Looking for the strain along [001] under uniaxial stress that gives V3Ni2 (I4/mmm) the wanted maximum zone-centre phonon frequency without LO shift

Task: tune the strain along [001] under uniaxial stress until V3Ni2 (I4/mmm) has a maximum zone-centre phonon frequency without LO shift of 285.9 cm⁻¹, within 2.0 cm⁻¹. All runs are PET-OMat-S in UPET 0.3.1. The available settings are limited to -1, 0, +1 and +2 %, and the answer must be sought among these.

At -1 % the first run comes out at 308.4 cm⁻¹. Since the first run already used an extreme setting and its value was too high, the search can only move one way. +1 % is next and gives 290.9 cm⁻¹. The linear estimate says about +1.6 %. We ran the nearest available setting, +2 %, and got 283.2 cm⁻¹. No setting hits the target. +1 % and +2 % are neighbours and their results bracket 285.9 cm⁻¹, yet both miss the tolerance. Best of the two is +2 % with 283.2 cm⁻¹. Interpolating linearly, the target would be reached at about +1.6 %.